**Finding the strain along [111] under uniaxial stress that sets the uniaxial stress of Li3Ga (Fm-3m)**

At which strain along [111] under uniaxial stress does the uniaxial stress of Li3Ga (Fm-3m) reach -0.27 GPa, within 0.06 GPa? Calculations with PBE in GPAW answer this. The available settings are -1, -0.5, +0.5 and +1 %, and no others.

We begin at +1 % and get 0.58 GPa. At this point the value is too high. The next setting follows from a known fact: more stretching needs more tensile stress. So we take -0.5 %. This gives -0.31 GPa.

This meets the target -0.27 GPa. No further runs are needed. To hit -0.27 GPa exactly, interpolation suggests a setting of about -0.433 %.